We want to know the biaxial strain in the (001) plane for which the density of YB6 (Pm-3m) comes to 3.43 g/cm³ within 0.01 g/cm³. Calculations with r2SCAN, carried out in VASP 6.6.1, will tell us. Keep in mind that runs are available only at 0, +1.5, +3 and +4.5 %, so the answer has to be one of these values.

We begin with a run at 0 %, which gives 3.73 g/cm³. Since the value is too high and stretching a crystal usually lowers its density, there is no need to test settings on the other side. The next run, at +3 %, produces 3.53 g/cm³. A linear estimate from the last two runs puts the target at roughly +4.5 %. The nearest setting available is +4.5 %, which gives 3.44 g/cm³. This meets the target of 3.43 g/cm³ within the tolerance, and the search is complete.